r2SCAN calculations in the unnamed plane-wave code are used to find the biaxial strain in the (001) plane at which the mean nearest-neighbour distance of AlTlNi6N2 (P4/mmm) equals 2.0587 Å to within 0.0004 Å. Runs are available at 0, +0.75, +1.5 and +2.25 % and at no other settings.

We begin at 0 % and obtain 2.0508 Å.
The value obtained so far is too low. Since stretching a crystal usually moves its atoms apart, the next run uses +0.75 %, which gives 2.0530 Å.
From the last two results, a linear estimate places the target at roughly +2.69 %. The run at +2.25 %, the nearest available setting, yields 2.0588 Å.
This is within the tolerance, so the search is complete.